The search covers 13 films that contain oxygen and looks for a work function of 3.095 eV ± 0.090 eV. Each candidate gets its own PBEsol calculation in VASP.

Each candidate already has a calculated mean nearest-neighbour distance. The values are these:

```
candidate            crystal structure                     film  mean nearest-neighbour distance (Å)
CuO(10-10)                    wurtzite                    5.3 Å                                1.818
TaWO4(100)                        Cmmm                   10.5 Å                                1.970
MnO(001)                     rock salt                    4.3 Å                                2.171
Mn3Co2O5(001)                        –  11 Å, Co at the surface                                2.016
CoO(001)                     rock salt                    8.3 Å                                2.026
Ca4P2O(100)                     I4/mmm                    6.7 Å                                2.501
HfWO4(100)                        Cmmm                   13.5 Å                                1.968
InCu3O2(0001)                     R-3m                    9.7 Å                                1.917
Ba6Y3Nb3Se4O14(110)                  –   9 Å, Se at the surface                                2.256
Mg2Zn3CdO6(10-10)                    –  10 Å, Cd at the surface                                2.059
Mo2SeO3(100)                         –   9 Å, Se at the surface                                2.020
Ca2CuO3(010)                      Immm                    5.7 Å                                2.042
V3Mo3S2O10(010)                      –   10 Å, S at the surface                                1.951
```

In films that contain oxygen, a larger mean nearest-neighbour distance usually comes with a smaller work function, according to earlier results. The search relies on this. For Mn3Co2O5(001), the first candidate, the calculation gives 3.968 eV. The result exceeds the target. We move to a larger mean nearest-neighbour distance and pick Ba6Y3Nb3Se4O14(110) (2.256 Å), which gives 4.146 eV. The result for Ba6Y3Nb3Se4O14(110) moves away from the target, against the rule of thumb, so the mean nearest-neighbour distance does not decide everything. Since the value is too high, we choose Ca4P2O(100), whose mean nearest-neighbour distance is larger at 2.501 Å. Its result is 3.170 eV. This crystal is the one the search looks for, and the search ends after three runs.